Ta2Nb2SiC3 (R3m): finding the strain along [0001] under uniaxial stress that gives the wanted volume per atom

The task is to find the strain along [0001] under uniaxial stress that brings the volume per atom of Ta2Nb2SiC3 (R3m) to 12.657 Å³, within 0.008 Å³. Calculations with MACE-MPA-0 in MACE answer it. We restrict the search to -1.5, -0.75, 0, +0.75 and +1.5 %, since the setup allows runs at these settings only.

At 0 %, the first calculation yields 12.736 Å³.

The current value is too high, and stretching a crystal usually gives it more volume. The next run therefore uses −0.75 % and returns 12.697 Å³.

Drawing a straight line through the last two results, we expect the target at about −1.52 %. The closest setting we can use is −1.5 %, which gives 12.658 Å³.

With 12.658 Å³ at −1.5 %, we reach the target after three runs.